This exercise looks for a band gap of 1.523 eV, within 0.200 eV, among 12 films that contain calcium. Candidates are run one after the other with PBEsol in Quantum ESPRESSO. Earlier calculations give the mean nearest-neighbour distance for every candidate. These values are collected in the following table.

```
candidate,crystal structure,film,mean nearest-neighbour distance (Å)
CaTe(110),rock salt,6.7 Å,3.093
CaSe(110),rock salt,10.5 Å,2.870
SrCaPBr(110),P4/mmm,12.3 Å,2.923
SrCaNi4As4(010),C2/m,8.2 Å,2.425
Ba2Ca5(100),C2/m,19.7 Å,3.827
CaAl2O4(010),P2_1/m,9.4 Å,1.937
CaSi(001),–,"8 Å, Ca at the surface",2.725
CaSnO3(0001),R-3,20.3 Å,2.103
CaMnO3(100),Pnma,7.9 Å,1.914
CaSO4(100),Cmcm,10.5 Å,1.630
SrCa3O4(11-20),R-3m,5.2 Å,2.336
CaC2(110),I4/mmm,8.1 Å,1.688
```

Earlier results for films that contain calcium suggest a rule. Those with a larger mean nearest-neighbour distance mostly show a smaller band gap, and this steers the choice. The search begins with CaSi(001), which gives 0.000 eV. This is too low, so the next candidate has a smaller mean nearest-neighbour distance: SrCa3O4(11-20), with 2.336 Å. It gives 1.405 eV. With this result the target of 1.523 eV is met, and the search among the crystals is complete.